Screening crystals of two elements for a target bulk modulus

The task here is to pick out, from 10 crystals of two elements, one with a bulk modulus of 155 GPa to within 5 GPa. The bulk modulus is calculated one crystal after another, using r2SCAN+D3(BJ)-ATM in the unnamed code.

For each candidate, the volume per atom from earlier calculations is as follows.

```
candidate           volume per atom (Å³)
SiSn (Pmm2)                         26.8
InAs (zinc blende)                  28.2
RuSe2 (Pa-3)                        17.6
GaSe (P6_3/mmc)                     24.8
GaTe (P6_3/mmc)                     30.7
GaS (R-3m)                          21.7
InP (zinc blende)                   25.5
InSb (zinc blende)                  34.7
HgSe (zinc blende)                  29.2
HfO2 (rutile)                       12.5
```

Past results on crystals of two elements point one way. A larger volume per atom usually comes with a lower bulk modulus, and that helps decide what to try.

I started with HfO2, which gives a bulk modulus of 230 GPa. That's too high, so next is a crystal with a larger volume per atom: GaS, at 21.7 Å³. It gives 34 GPa. A straight line through the last two results puts the target at a volume per atom of about 16.0 Å³. Among the remaining candidates, RuSe2 comes nearest, at 17.6 Å³. It gives 154 GPa. This crystal fits the target of 155 GPa. The search ends here.